Finding the biaxial strain in the (0001) plane that gives Cs2Tl2I3Cl3 (R3m) the band gap we want

We want the biaxial strain in the (0001) plane at which the band gap of Cs2Tl2I3Cl3 (R3m) reaches 1.16 eV, within 0.01 eV, and we find it with GLLB-SC calculations in GPAW. The geometry comes from another method: we relax each crystal structure with PBEsol before computing anything else. Here the calculations cover -1, -0.5, 0, +0.5 and +1 % and no other settings.

The first run, at −0.5 %, gives 0.99 eV. That is too low, and one run doesn't tell us which way to go, so we try 0 % next, which gives 1.04 eV. We take a linear estimate through the last two runs: about +1.20 %. The nearest available setting, +1 %, gives 1.16 eV. Close enough: the result sits within the tolerance, so the search ends here.